The aim here is to find the share of Se replaced by Bi that gives HgCdSe2 (Pmn2_1) a lattice parameter a of 4.159 Å within 0.010 Å. All calculations were done with r2SCAN in VASP 6.6.1. Only 0, 6.25, 12.5 and 25 % can be used as settings.

Starting at 6.25 %, I obtain 4.355 Å. The first result exceeds the target. To find out which way to go, I made a second run at 0 % and obtained 4.365 Å. The last step went in the wrong direction, so I moved to the other side, to 12.5 %. It gives 4.283 Å. Drawing a straight line through the two most recent results puts the target at roughly 31.4 %. The nearest setting I can use is 25 %. It gives 4.162 Å. That is close enough to the target of 4.159 Å, and no further runs were needed.